## Searching single layers for a given in-plane Young's modulus

Which of 8 single layers has an in-plane Young's modulus of 94 N/m, within 2 N/m? The in-plane Young's modulus was calculated for one candidate at a time with GFN1-xTB in tblite. Values of the mean nearest-neighbour distance from earlier calculations are available for all candidates and are shown in the table.

| candidate | mean nearest-neighbour distance (Å) |
|---|---|
| ZrSeS | 2.58 |
| Nb2SeS3 | 2.45 |
| NbMoS4 | 2.44 |
| WMoSeS3 | 2.44 |
| MoSeS | 2.50 |
| Ge | 2.35 |
| WMoS4 | 2.42 |
| ZrSe2 | 2.67 |

The selection is guided by earlier results for single layers: in these, a larger mean nearest-neighbour distance mostly goes with a lower in-plane Young's modulus. The value obtained for MoSeS, the starting candidate, is 76 N/m. To raise the result, a candidate with a smaller mean nearest-neighbour distance is needed. WMoS4, at 2.42 Å, gives 95 N/m. This crystal meets the target within the tolerance and is the one sought.